# Tuning the strain normal to the plane of AlGa3As2N2 (Cmm2) through the biaxial strain in the (001) plane

For AlGa3As2N2 (Cmm2), where does the strain normal to the plane hit 2.0 %, to within 0.2 %, as we vary the biaxial strain in the (001) plane? We find out with PBE+D3 in CP2K. Keep in mind, though, that runs are possible at -2, -1, +1 and +2 % and nowhere in between.

First we try -1 %. That gives 1.1 %. The value so far is too low, and since a crystal that is stretched in a plane usually gets thinner across it, the next setting to try is -2 %, which gives 2.1 %. That result is within the tolerance, and the search ends. For exactly 2.0 %, interpolation between the runs gives about -1.90 %.